Screening crystals that contain antimony by formation energy

This part looks for a crystal among 8 crystals that contain antimony whose formation energy is −0.9080 eV/atom, with a tolerance of 0.0300 eV/atom. Candidates are calculated one after the other with r2SCAN, using GPAW 26.7.0.

The following table gives the mean atomic mass of all candidates, which is known beforehand.

| candidate | structure | mean atomic mass (u) |
|---|---|---|
| AlGaSbAs | R3m | 73.3 |
| KSbS2 | C2/c | 56.2 |
| Ga3SbAs2 | Cm | 80.1 |
| Tl3SbBr6 | Fm-3m | 121.4 |
| Al2GaSbAs2 | I-4m2 | 65.9 |
| Sn2Sb2Te3S2 | Cm | 103.1 |
| BiSb | R3m | 165.4 |
| SrCu2Sb2 | P4/nmm | 91.6 |

Among crystals that contain antimony, a higher mean atomic mass has mostly been found together with a higher formation energy in earlier results, so this helped decide which candidate to try next. The first calculation is for Al2GaSbAs2 and gives −0.4227 eV/atom. The result lies above the target, so KSbS2 is tried next, as its mean atomic mass is lower (56.2 u). It gives −0.8939 eV/atom. This result is close enough to the target of −0.9080 eV/atom, so the search ends with this crystal after two runs.